**Selecting from crystals of space group P3m1 by volume per atom**

We search among 13 crystals of space group P3m1 for one with a volume per atom of 28.0 Å³ within 0.6 Å³, computing one candidate at a time with PBE+D3 in SIESTA. We start from the mean atomic mass, which is known for all candidates:

```
candidate,mean atomic mass (u)
MgZn3Se2S2,55
MgZnTe2,86
AlGaSbAs,73
MgSnN2,43
Cd2PbTe3,136
Cd5HgSe4S2,95
CuAuIBr,117
GaAlAs2,62
ZnPbTe2,132
MgZnPI,62
Ga3AlAs4,67
MgHgSe2,96
AlGa2InAs4,73
```

Among crystals of space group P3m1, a higher mean atomic mass mostly goes with a larger volume per atom, according to earlier results. We use this to pick the next candidate. Candidate one is Cd5HgSe4S2, which yields 27.1 Å³. Since the result is too low, we go to a higher mean atomic mass: MgHgSe2, at 96 u, gives 27.6 Å³. This crystal is the one the search looks for, and the search ends after two runs.